Searching over the strain along [0001] under uniaxial stress for a chosen volume per atom of CdSnO3 (R-3)

To find the strain along [0001] under uniaxial stress at which the volume per atom of CdSnO3 (R-3) comes to 13.225 Å³ (within 0.008 Å³), I ran PBEsol calculations in VASP. Settings other than 0, +0.8, +1.6 and +2.4 % could not be run, so only those values are covered.

Starting at 0 %, the result is 13.060 Å³. So far the result is too low, and stretching a crystal usually gives it more volume. That points to +0.8 %, and running it gave 13.115 Å³.

Linearly, the last two runs point to about +2.40 %. I used +2.4 %, the nearest setting, and got 13.223 Å³. With that, the target is met within tolerance and no further runs are needed.